# Tuning the volume per atom of TaC (rock salt) through the share of Ta replaced by Zr

For TaC (rock salt), I determine with PBEsol calculations in GPAW 26.7.0 the share of Ta replaced by Zr at which the volume per atom comes to 12.2 Å³ within 0.1 Å³. Calculations were feasible at 0, 25, 50, 75 and 100 % and at no other setting.

The initial run at 100 % gives a value of 12.7 Å³.

I began at an extreme of the setting range and obtained a value above the target. That left settings on one side only, and I continued with 75 %, which yielded 12.2 Å³.

This is close enough to 12.2 Å³ to meet the tolerance, and I stopped there.